Which of 10 crystals of space group P2/m has a formation energy of -0.663 eV/atom, within 0.060 eV/atom? To answer this, the formation energy is calculated for one candidate at a time with LDA in Quantum ESPRESSO 7.5.

Values of the mean nearest-neighbour distance for all candidates, obtained in earlier calculations, are collected in the table below.

| candidate | mean nearest-neighbour distance (Å) |
|---|---|
| TaNbN2 | 2.1478 |
| YSc2AlN4 | 2.1932 |
| CoPdRu2Si8 | 2.3338 |
| CoNiRu2Si8 | 2.2996 |
| Mg4CdNiO6 | 2.0767 |
| HfTaNb2N4 | 2.1765 |
| CuSbCl4 | 2.4576 |
| NiPdTe2Se2 | 2.4714 |
| CoRhRu2 | 2.5907 |
| CoPtRu2Si8 | 2.3358 |

In earlier results for crystals of space group P2/m, a higher formation energy was mostly found where the mean nearest-neighbour distance was larger. This relation, limited to crystals of space group P2/m, is used to select candidates.

The first candidate is YSc2AlN4, with a formation energy of -1.899 eV/atom. That falls short, so the next candidate is NiPdTe2Se2, with a larger mean nearest-neighbour distance of 2.4714 Å. The calculation gives -0.294 eV/atom. A linear estimate based on the last two results puts the required mean nearest-neighbour distance at about 2.4074 Å. The nearest candidate left is CuSbCl4, with 2.4576 Å, and the calculation gives -0.825 eV/atom. The search was closed after three runs without a match. On the results so far and the rule guiding the search, the crystal sought should have a mean nearest-neighbour distance between 2.4576 Å and 2.4714 Å, yet none of the untried candidates falls within that interval. The closest value found was that of CuSbCl4, at -0.825 eV/atom.